# Share of Lu replaced by Sc as a route to a target band gap in Lu2AlGaO6 (R3)

To find the share of Lu replaced by Sc that brings the band gap of Lu2AlGaO6 (R3) to 6.676 eV within 0.020 eV, runs with PBE0 in the unnamed code are made at several settings. Structural relaxation preceded these calculations and was done with PBE. Runs could be performed at 0, 25, 50, 75 and 100 % and at no other settings.

To begin with, a run at 25 % gives 6.625 eV. With the result too low and no direction yet known, a second run is made at 0 %, giving 6.580 eV. Drawing a straight line through the last two results puts the target near 53 %, so the next run is at 50 %, the closest setting available. It gives 6.707 eV. The search therefore ends without a match. Its closest result is 6.707 eV, obtained with 50 %. The target of 6.676 eV lies between the results for 25 % and 50 %, and a straight line through them would reach it at roughly 41 %.